**Finding a crystal with a chosen formation energy among crystals of space group P2**

The question is which of 8 crystals of space group P2 has a formation energy of -2.05 eV/atom, within 0.02 eV/atom. The formation energy is calculated with PBEsol in the unnamed code, one candidate at a time.

Previous calculations have already provided the volume per atom of all candidates, as shown here:

| candidate | volume per atom (Å³) |
|---|---|
| ZrTaMoSi6 | 14.52 |
| HfSiSn2O8 | 10.88 |
| Na6WSnO8 | 12.26 |
| SiCO4 | 9.55 |
| Na6WPbO8 | 12.62 |
| Na6WSiO8 | 11.72 |
| Na6WGeO8 | 11.77 |
| TaNbGa2O8 | 10.60 |

Looking at earlier results for crystals of space group P2, the ones with a larger volume per atom mostly show a higher formation energy, so the volume per atom serves as a guide in the choice. The first candidate is TaNbGa2O8, and its formation energy comes out at -2.45 eV/atom. To bring the value up, the next candidate needs a larger volume per atom. That is Na6WSiO8, with 11.72 Å³, which gives -2.06 eV/atom. So this crystal is the one, found after two runs.